Finding the biaxial strain in the (001) plane that gives TiTaSi4 (F222) a chosen mean nearest-neighbour distance

At which biaxial strain in the (001) plane does the mean nearest-neighbour distance of TiTaSi4 (F222) reach 2.5713 Å, within 0.0006 Å? Calculations with SevenNet-l3i5 in SevenNet answer this. Calculations are available only at the following settings: -4.5, -3, -1.5 and 0 %.

A first run at 0 % yields 2.5656 Å.

Since the first run already sat at one end of the range of settings and its value was too low, the remaining candidates all lie on one side of it. Of these, −3 % comes next, and it gives 2.5779 Å.

If we draw a straight line through the last two results, it meets the target near −1.4 %. We run at −1.5 %, the closest setting available, and obtain 2.5713 Å.

The result lies within the tolerance, so no further runs are needed.